The question was which share of Ba replaced by Sr brings the volume per atom of BaO (NiAs type) to 17.64 Å³, give or take 0.20 Å³. I answered it with r2SCAN runs in the unnamed plane-wave code. Keep in mind that the settings are limited to 0, 33.3, 66.7, 83.3 and 100 %.

At 0 %, the result was 20.54 Å³. The value from the first run was too high, and that run already used an extreme setting. So the search can only go one way. 33.3 % comes next and gives 19.32 Å³. A linear estimate from the last two runs puts the target near 79 %. I used 83.3 %, the closest setting available. The result was 17.52 Å³. This lies within the tolerance of the target. The search took three runs.